Among 9 crystals that contain indium, I wanted to find one with a band gap of 0.53 eV, allowing 0.04 eV. Rather than calculating all of them, I computed the band gap with LDA in PySCF for one candidate after another.

To guide the search, I use the mean atomic mass, which is known for all candidates and given below.

| candidate | mean atomic mass (u) |
|---|---|
| Sc2InN3 (P-3m1) | 41.13 |
| Ga2InSb2As (I-4m2) | 95.45 |
| In3AsP2 (Imm2) | 80.22 |
| In2SbP (P3m1) | 95.59 |
| GaInN2 (Pmn2_1) | 53.14 |
| Al2InSb2As (I-4m2) | 81.20 |
| AlGaIn2N4 (Pm) | 47.80 |
| InSb (zinc blende) | 118.29 |
| GaInSb2 (P3m1) | 107.02 |

Earlier results for crystals that contain indium show that those with a higher mean atomic mass mostly have a smaller band gap. I use this to guide the choice of the next candidate.

1. The search starts with Al2InSb2As. Its band gap is 0.47 eV.
2. As the value is too low, I went on to In3AsP2, whose mean atomic mass of 80.22 u is lower. The calculation gives 0.20 eV.
3. The result for In3AsP2 does not follow the rule of thumb and lies further from the target. The mean atomic mass is therefore not the only factor, and I continue. Since the value falls short of the target, the next candidate should have a lower mean atomic mass. I chose GaInN2 (53.14 u) and obtained 0.55 eV.

That matches the target of 0.53 eV, and the search among the crystals is complete.